For AlCu3Ag4 (Pmm2), find the share of Ag replaced by Cd that gives a lattice parameter a of 2.8207 Å, to within 0.0020 Å. You compute each setting with PET-OMAD-S in UPET. You can run the calculation only at 0, 6.25, 12.5 and 25 %.

A first calculation at 0 % gives 2.8152 Å.

The first value is too low, and the setting behind it already lies at the edge of the range. The remaining candidates all lie on one side, and 6.25 % comes next. It yields 2.8201 Å.

With this result the search is complete.